Here we search for the biaxial strain in the (001) plane that brings the density of TiZn (CsCl type) to 6.09 g/cm³ within 0.01 g/cm³, using PBE in GPAW. Our choice is restricted to -1.6, -0.8, 0, +0.8 and +1.6 %, because these are the only settings at which a run can be done.

Our first calculation is at 0 %. It gives 6.06 g/cm³. The value so far is too low. Since stretching a crystal usually lowers its density, the next run uses -1.6 %, which gives 6.11 g/cm³. A linear estimate from the last two runs puts the target near -0.96 %. We run at -0.8 %, the closest available setting, and get 6.09 g/cm³. This matches the target of 6.09 g/cm³ within the tolerance, so the search stops after three runs.